At which share of Mo replaced by W does AlMo3 (Immm) attain a lattice parameter a of 3.208 Å (tolerance 0.001 Å)? This is addressed with PBE calculations performed in VASP. Calculations are available only at the following settings: 0, 33.3, 66.7 and 100 %.

At 0 %, the initial calculation yields 3.186 Å.

With the first result, obtained at the end of the range, lying below the target, the remaining candidates all lie on one side. 33.3 % follows and yields 3.191 Å.

Proceeding in the same direction to 100 % gives 3.209 Å.

This meets the target of 3.208 Å within tolerance, and the search stops.

An interpolated value of about 96.3 % corresponds to exactly 3.208 Å.